# Volume per atom of Nb8C5N (Cmmm) as a function of biaxial strain in the (010) plane

Exercise: at which biaxial strain in the (010) plane does the volume per atom of Nb8C5N (Cmmm) reach 11.98 Å³, within 0.01 Å³? We answer this with LDA calculations in Quantum ESPRESSO. Consider only -1.5, -1, -0.5 and 0 %, since runs at any other setting are not possible here.

The first run, at -1.5 %, gives 11.80 Å³. With the value too low, the next setting is chosen on the side indicated by the fact that stretching a crystal usually gives it more volume. This is -0.5 %, and the result is 11.98 Å³. The value is accepted. In total, two runs were made.